The task here is to find the biaxial strain in the (001) plane at which the strain normal to the plane of TiN (rock salt) comes to -0.31 %, within 0.07 %. We answer it by calculation with LDA in VASP. We are restricted to the settings -2, -1, +1 and +2 %, since these are the only ones for which calculations can be run.

We begin at -2 % and obtain 0.74 %.

It helps here to recall that a crystal that is stretched in a plane usually gets thinner across it. The value obtained so far is too high, so the next run uses +1 %, on the side this indicates, and yields -0.35 %.

With this result inside the tolerance, the search is complete. It took two runs.

Between the runs, interpolation puts the point where the value is exactly -0.31 % at about +0.89 %.